### Search over biaxial strain in the (001) plane for the target band gap of GaN (zinc blende)

At which biaxial strain in the (001) plane does the band gap of GaN (zinc blende) reach 1.791 eV, within 0.010 eV? We answer this with PBEsol calculations in VASP. For this question, the workflow performs runs at -2.4, -1.2, 0, +1.2 and +2.4 % and at no intermediate setting.

At 0 %, the first calculation yields 1.728 eV.

The first result falls short of the target, but one point does not fix the direction. A run at −2.4 % gives 1.787 eV.

This lies within the tolerance of the target, so the search ends here.